Selecting among crystals that contain oxygen by volume per atom

This search covers 12 crystals that contain oxygen. The goal is a volume per atom of 13.9 Å³ within 0.2 Å³, and candidates are calculated one after another using LDA in SIESTA.

Each candidate's mean atomic mass is known beforehand and appears in the table below.

| candidate | structure | mean atomic mass (u) |
|---|---|---|
| BaCaScTaO6 | F-43m | 49.9 |
| RbHf2AlO6 | P4/mmm | 56.5 |
| WSiO4 | I4_1md | 46.0 |
| CuO2 | Cmcm | 31.8 |
| VAg4O4 | I-4 | 60.7 |
| Zr3SiO8 | Amm2 | 35.8 |
| YAlO3 | R32 | 32.8 |
| NiO2 | I4_1/amd | 30.2 |
| CuScO2 | P6_3/mmc | 35.1 |
| BaSrTi2O6 | R3m | 41.7 |
| Ba2ZrHfO6 | Fm-3m | 64.0 |
| NbVIr2O8 | Imm2 | 54.7 |

Earlier results for crystals that contain oxygen show that those with a higher mean atomic mass mostly have a larger volume per atom. We use this to guide the choice of the next candidate.

We start with YAlO3. It gives 11.1 Å³. Too low. We move to a crystal with a higher mean atomic mass, namely BaCaScTaO6 (49.9 u), which gives 12.9 Å³. According to a straight line through the two most recent results, the target corresponds to a mean atomic mass of about 59.4 u. The candidate closest to this value is VAg4O4, with 60.7 u, and it produces 13.9 Å³. This crystal falls within the tolerance of the target, so the search ends with it.